Using optB88-vdW in VASP 6.6.1, the density is calculated for one candidate after another, in order to find which of 11 crystals that contain iodine reaches 5.91 g/cm³ within 0.10 g/cm³. The table below lists the mean atomic mass of each candidate, which is already known.

| candidate | structure | mean atomic mass (u) |
|---|---|---|
| CuI | zinc blende | 95.22 |
| TlI | Cmcm | 165.64 |
| CuI | P4/nmm | 95.22 |
| CdPbI4 | P4/mmm | 137.87 |
| LiI | wurtzite | 66.92 |
| W4PI | P4mm | 148.87 |
| CdI2 | R-3m | 122.07 |
| Cu4ICl3 | P-43m | 60.93 |
| TlI | rock salt | 165.64 |
| Ca2PI | R-3m | 59.51 |
| Sb4PI | P4mm | 107.49 |

The choice is guided by earlier results for crystals that contain iodine: where the mean atomic mass is higher, the density is mostly higher as well. Starting with CuI (zinc blende), the calculated density is 5.67 g/cm³. The value is too low. Taking CdI2 next, whose mean atomic mass is 122.07 u and thus higher, gives 5.53 g/cm³. The rule of thumb fails for CdI2, whose result moved away from the target. The mean atomic mass is thus not decisive on its own, and further candidates are calculated. Since the value is too low, a candidate with a higher mean atomic mass is chosen, namely CdPbI4 (137.87 u). The calculation gives 5.87 g/cm³. This lies within the tolerance, and the crystal is accordingly the one sought.